The task: find the biaxial strain in the (010) plane that gives GaIn2Sb3 (Cc) a mean nearest-neighbour distance of 2.7403 Å, within 0.0010 Å. We use PBE in VASP. Only the settings -1, -0.5, 0, +0.5 and +1 % are available for a run, and the search stays within them.

At 0 %, the first calculation yields 2.7499 Å. At this point the value is too high. The next run uses −1 %, because stretching a crystal usually moves its atoms apart, and it gives 2.7401 Å. The search ends here, since the result matches 2.7403 Å within the tolerance.